### Matching the band gap of BaZrO3 (cubic perovskite) to a goal through the strain along [110] under uniaxial stress

The question here is at which strain along [110] under uniaxial stress the band gap of BaZrO3 (cubic perovskite) reaches 3.578 eV, within 0.007 eV. We answer it with r2SCAN calculations in VASP. The available settings are limited to -2.4, -1.6, -0.8 and 0 %.

Our first try is at -0.8 %, which gives 3.628 eV. Too high so far. To see which way the value moves, we make a second run at -2.4 %, which gives 3.531 eV. A linear estimate from the last two runs points to about -1.62 %. The nearest setting we can use is -1.6 %, and it gives 3.582 eV. This lies within the tolerance around the target of 3.578 eV, and the search stops after three runs.